I looked among 9 crystals of space group Fm-3m that contain palladium for a mean nearest-neighbour distance of 2.766 Å, within 0.010 Å. The mean nearest-neighbour distance was calculated for one candidate after another, with r2SCAN in the unnamed plane-wave code.

Below, each candidate is listed with its known mean atomic mass.

\begin{tabular}{lr}
\hline
candidate & mean atomic mass (u) \\
\hline
Ni3Pd & 70.62 \\
Ni7Pd & 64.66 \\
InPd6Sn & 109.01 \\
Au7Pd & 185.65 \\
AlPd7 & 96.49 \\
Ba2ZrPdO6 & 56.83 \\
Cu7Pd & 68.91 \\
TiPd7 & 99.10 \\
MnFePd6 & 93.66 \\
\hline
\end{tabular}

Among crystals of space group Fm-3m that contain palladium, earlier results show that those with a higher mean atomic mass mostly have a larger mean nearest-neighbour distance. I used this to guide the choice.

My first calculation was for Ni7Pd. The result is 2.510 Å. That is too low, so I turned next to a crystal with a higher mean atomic mass: InPd6Sn, whose mean atomic mass is 109.01 u. It gives 2.828 Å. A straight line through the last two results puts the target at a mean atomic mass of about 100.36 u. Of the remaining candidates, TiPd7 comes nearest, at 99.10 u. It gives 2.760 Å. This crystal is the one I was looking for.